Looking through crystals of space group R3m for a given band gap

We search 10 crystals of space group R3m for a band gap of 0.758 eV, within 0.100 eV, calculating one candidate at a time with MS2 in GPAW. We take the crystal structures as relaxed beforehand with PBE, and compute everything here on top of them.

We start with what we have, the mean atomic mass of every candidate:

| candidate | mean atomic mass (u) |
|---|---|
| GaAlP2 | 39.66 |
| ScAlN2 | 24.99 |
| GaAuTeS | 106.59 |
| ZrTaCN | 74.55 |
| GaAlN2 | 31.18 |
| ZnCd3TeSe3 | 95.89 |
| In2SbAs | 106.58 |
| LaCuNCl | 62.98 |
| ZnCd3Te3Se | 108.05 |
| LaScSb2O6 | 52.34 |

Here the mean atomic mass helps us. For crystals of space group R3m, earlier results show that a higher mean atomic mass mostly means a smaller band gap, so we pick candidates accordingly.

We start with LaScSb2O6, and its band gap comes out at 3.530 eV. Since we're above the target, we try ZnCd3Te3Se, with its higher mean atomic mass of 108.05 u. It gives 0.816 eV. That is the one we want, so we stop the search after two runs.